For SiO2 (P3_221), we look for the thickness of a film with (0001) faces at which the mean nearest-neighbour distance equals 1.593 Å within 0.001 Å. Each run uses SevenNet-0 in SevenNet. Our calculations admit no settings other than 5.5, 7.4, 9.2 and 11 Å.

The first run, at 5.5 Å, gives 1.582 Å.

An extreme setting starts the search, and its result falls short of the target. This leaves candidates on one side only. Among them, 7.4 Å comes next and gives 1.593 Å.

This lies within the tolerance, and the search ends after two runs.